This search looks among 15 crystals of space group P3m1 for one with an effective hole mass of 0.383 mₑ, within 0.070 mₑ. Candidates are calculated one by one with PBEsol in VASP.

We start from known values of the minimum direct gap. Earlier calculations give them for all candidates, as listed below.

| candidate | minimum direct gap (eV) |
|---|---|
| CaZnHgTe3 | 0.429 |
| Ca2Mg4Bi3Sb | 0.753 |
| Mg2Zn3HgTe6 | 0.513 |
| Mg2Zn3PbTe6 | 1.196 |
| LaAlInN3 | 0.639 |
| Mg2Cd2SeS3 | 1.736 |
| SiGe2SnO8 | 2.721 |
| MgZn5O6 | 0.932 |
| Zn4Te3Se | 0.609 |
| LuCuNCl | 2.074 |
| Al3GaIn2N6 | 0.742 |
| Mg3TeSe2 | 1.581 |
| Al4GaB7N12 | 2.732 |
| ZnBeCdSe3 | 1.066 |
| BePbSeS | 0.671 |

Earlier results for crystals of space group P3m1 show a trend. Those with a larger minimum direct gap mostly have a larger effective hole mass. We use this to guide the choice.

The search begins with SiGe2SnO8. Its effective hole mass is 2.641 mₑ. This is too high, so the next candidate has a smaller minimum direct gap: CaZnHgTe3, with 0.429 eV. It gives 0.279 mₑ. The last two results, on a straight line, put the target near 0.530 eV in minimum direct gap. The nearest remaining candidate, Mg2Zn3HgTe6 (0.513 eV), gives 0.202 mₑ. Against the rule of thumb, Mg2Zn3HgTe6 gives a value further from the target. The minimum direct gap does not tell the whole story. We continue. Since the value is too low, we move to a larger minimum direct gap. The candidate is Al3GaIn2N6 (0.742 eV), which gives 0.630 mₑ. A straight line through the last two points suggests a minimum direct gap of about 0.610 eV. The candidate left that comes nearest is Zn4Te3Se, with 0.609 eV. It gives 0.211 mₑ. This is too low, so the next candidate has a larger minimum direct gap: BePbSeS, with 0.671 eV. It gives 0.427 mₑ. The value fits the target within the tolerance. The search ends after six runs.